### A target degree of spin polarisation near the Fermi level among crystals that contain hafnium

Suppose we want a crystal with a degree of spin polarisation near the Fermi level of 20.8 %, give or take 3.0 %, among 11 crystals that contain hafnium. We calculate the degree of spin polarisation near the Fermi level of the candidates one by one with PBE, using CP2K. For each candidate we already know the mean atomic mass, as the following table shows.

```
candidate              mean atomic mass (u)
HfVO4 (R-3m)                          48.90
Sr2HfRuO6 (C2/m)                      55.08
La2HfCoO6 (Fm-3m)                     61.12
HfCoSi (half-Heusler)                 88.50
Ca2HfRuO6 (C2/m)                      45.57
HfRuSn2O6 (C2/m)                      61.30
HfCrN2 (P-3m1)                        64.62
HfTiCoSi2 (I-4m2)                     68.29
SrCaHfRuO6 (F-43m)                    50.33
SrHfTi2O6 (R32)                       45.78
HfCo2Pt2 (I4/mmm)                    137.30
```

Our choice was guided by earlier results for crystals that contain hafnium, which show that those with a higher mean atomic mass mostly have a lower degree of spin polarisation near the Fermi level. We start with Sr2HfRuO6. Its degree of spin polarisation near the Fermi level is 99.2 %. That is too high. The next candidate should have a higher mean atomic mass, so we choose HfCoSi, with 88.50 u, and obtain 15.0 %. We need to bring the value up, so the next crystal should have a lower mean atomic mass. We pick HfTiCoSi2 (68.29 u) and get 40.6 %. In all, three runs were made. Read together with the rule behind the search, their results put the mean atomic mass of the wanted crystal between 68.29 u and 88.50 u. No remaining candidate has a mean atomic mass in that range, so the search ends without a result. The closest was HfCoSi, at 15.0 %.